Screening films that contain aluminium for a target band gap

Among 10 films that contain aluminium, we look for a band gap of 0.7 eV, allowing 0.1 eV. Candidates are calculated one after another with PBEsol in Quantum ESPRESSO. For each candidate, the mean nearest-neighbour distance is already known from earlier calculations:

```
candidate        crystal structure                    film  mean nearest-neighbour distance (Å)
Al2CoCu(100)                Pmn2_1                   6.2 Å                               2.4245
Al3Cu2AgO6(100)               C2/m                   6.5 Å                               1.8106
AlInO3(010)                     Cc                   6.1 Å                               1.7860
AlFeF5(100)                   Immm                   9.0 Å                               1.8112
AlBPN(11-20)                  P3m1                   6.3 Å                               1.6917
Al2PN(11-20)                  P3m1                   5.2 Å                               1.9659
MgAlB4(100)                   Immm                   9.1 Å                               1.9177
Al4CuRu(100)                  I422                   8.9 Å                               2.5024
TiAlRu2(110)                     –  9 Å, Al at the surface                               2.5499
GaAlN2(110)                 P4/mmm                  10.3 Å                               2.0480
```

Earlier results for films that contain aluminium show that those with a larger mean nearest-neighbour distance mostly have a smaller band gap, which guides our choice among them. TiAlRu2(110) comes first, and its band gap is 0.0 eV. The value is too low, and Al2CoCu(100), having a smaller mean nearest-neighbour distance of 2.4245 Å, is therefore examined. It gives 0.0 eV. Since the value falls short, we try GaAlN2(110), whose mean nearest-neighbour distance is smaller at 2.0480 Å. It gives 0.7 eV. With this result the crystal meets the target of 0.7 eV, and we stop after three runs.